## Biaxial strain in the (001) plane and the density of Co3Ag (Pmmm): locating a target value

Exercise: at which biaxial strain in the (001) plane does the density of Co3Ag (Pmmm) reach 9.450 g/cm³, within 0.020 g/cm³? We answer this with calculations using PET-OMat-S in UPET. Calculations are available only at -3, -1.5, 0, +1.5 and +3 %.

We start at -1.5 %. The result is 9.375 g/cm³.

We have a value that is too low. It is known that stretching a crystal usually lowers its density. This points to -3 % as the next setting. That run gives 9.450 g/cm³.

This value is close enough to the target of 9.450 g/cm³. The search stops here.